This search looks for a longitudinal speed of sound of 6.21 km/s, within 0.09 km/s, among 9 crystals that contain zirconium. Each candidate is calculated in turn, using PET-MAD-S 1.6+D3(BJ) in UPET. The following table gives the known volume per atom of the candidates. All values are from earlier calculations.

| candidate | structure | volume per atom (Å³) |
|---|---|---|
| LiZrAlPd | F-43m | 15.64 |
| ZrHf3Sn4S16 | P2/m | 23.00 |
| ZrPtGe | half-Heusler | 19.34 |
| Zr3HfSi4S4 | I4mm | 16.67 |
| Zr3N4 | Fd-3m | 13.44 |
| ZrHfSn2S8 | C2/m | 23.11 |
| ZrTiPt2Si2 | Pmn2_1 | 15.36 |
| ZrSiSe | P4/nmm | 18.35 |
| ZrHfSi2S2 | Imma | 16.56 |

The search relies on a rule for crystals that contain zirconium. From earlier results, those with a larger volume per atom mostly show a lower longitudinal speed of sound.

1. The first candidate is ZrSiSe. Its longitudinal speed of sound comes out as 5.50 km/s.
2. Too low. We pick a candidate with a smaller volume per atom, ZrHfSi2S2 (16.56 Å³). The result is 6.22 km/s.

This is the crystal the search looked for.